Which of the crystals that contain nickel came closest to the wanted bulk modulus

Which of 12 crystals that contain nickel had a bulk modulus of 82 GPa, within 4 GPa? To find out, we calculated the bulk modulus of one candidate at a time, using PET-OMat-S in UPET 0.3.1.

We began by looking up the volume per atom of each candidate, which earlier calculations had already provided. These values are collected here.

```
candidate	volume per atom (Å³)
Ni4Rh (R-3m)	11.627
ZrNiSi2 (P4mm)	15.199
Ni2AgAu (C2/m)	14.386
Hf3Ni4Si (Pm)	15.013
NiPdSiGe (Pm)	14.323
Fe5Ni3Pt2 (P2/m)	12.418
In2Ni6BiSb (Pmm2)	16.257
CdNiO2 (R-3m)	11.386
FeNi2Pt3 (Pmmm)	13.564
NiCu5Sn6 (R-3)	18.986
Ni2Pt2WMo3 (Pmm2)	14.422
Ti4Co3Ni (Im-3m)	13.290
```

We used a trend seen in earlier results for crystals that contain nickel: those with a larger volume per atom mostly had a lower bulk modulus. This guided which candidate we picked.

As the first candidate we took Ti4Co3Ni. The result was 151 GPa.

The result was above the target. We therefore picked In2Ni6BiSb, with a larger volume per atom of 16.257 Å³, and got 117 GPa.

Too high. We moved to a crystal with a larger volume per atom and chose NiCu5Sn6, at 18.986 Å³. Its result was 82 GPa.

This was the crystal we had been looking for, so the search stopped here.